Pressure required for a target mean nearest-neighbour distance of Mg7ZnO8 (P2/m)

At which pressure does the mean nearest-neighbour distance of Mg7ZnO8 (P2/m) reach 2.0997 Å, within 0.0009 Å? Calculations with PBE+D3(BJ) in SIESTA answer this. Settings other than 0, 1.5, 3 and 4.5 GPa are not available.

At 4.5 GPa, the first result is 2.0936 Å. With the value too low and given that pressure usually brings the atoms closer together, the next run uses 3 GPa. It gives 2.0994 Å. The result is within the tolerance, so the search stops here, after two runs.